**Searching crystals of space group Cmmm for a chosen bulk modulus**

Which of 10 crystals of space group Cmmm has a bulk modulus of 179.0 GPa, within 5.0 GPa? We calculated the bulk modulus one candidate at a time with PBEsol in VASP 6.6.1. Earlier calculations give the volume per atom of each candidate, listed below.

```
candidate  volume per atom (Å³)
Al4Ni3Pt                   12.4
CdCoF4                     13.3
TiSiO4                      9.1
YNbO4                      13.1
SnTeO4                     13.3
AlIn3Pt2                   20.5
Sc2AlInN4                  10.9
TiPt2                      14.9
GeSnO4                     10.8
ScAlIn2N4                  11.3
```

Since crystals of space group Cmmm with a larger volume per atom have mostly shown a lower bulk modulus in earlier results, the candidates are chosen with this in mind.

The search began with Sc2AlInN4, with a result of 209.1 GPa. This is too high, so we turned to a crystal with a larger volume per atom: Al4Ni3Pt, whose volume per atom is 12.4 Å³, gives 179.8 GPa. With this the target of 179.0 GPa is met within the tolerance, and this crystal is the answer.